Determination of the share of Te replaced by Se at which AgInTe2 (I-42d) attains a specified formation energy

Calculations with r2SCAN, carried out in VASP, were used to determine the share of Te replaced by Se at which the formation energy of AgInTe2 (I-42d) equals -0.44 eV/atom within 0.01 eV/atom. The search is restricted to the computed settings, namely 0, 25, 50, 75 and 100 %.

At 25 %, the initial calculation yields -0.41 eV/atom. This is above the target. Since one run does not show which direction to take, a second run is made at 75 %, giving -0.49 eV/atom. From the last two points, a linear estimate puts the target at roughly 44 %. The nearest setting is 50 %, where the result is -0.44 eV/atom. As the result falls within the tolerance, the search is complete.

The following table gives all runs described above, in the order in which they were made.

| share replaced (%) | formation energy (eV/atom) |
|---|---|
| 25 | -0.41 |
| 75 | -0.49 |
| 50 | -0.44 |